Target: a mean nearest-neighbour distance of 2.954 Å for Ca2Au2Pb (P4/mbm), within 0.001 Å. Setting varied: strain along [110] under uniaxial stress. Method: r2SCAN in VASP. Keep in mind that the calculations are available at -1, 0, +1 and +2 % and at no other settings.

We start at 0 %. This gives 2.961 Å. At this point the result is too high. It is known that stretching a crystal usually moves its atoms apart. Following that, the next run uses -1 %, and the value there is 2.954 Å. That meets the target within the tolerance, which ends the search after two runs.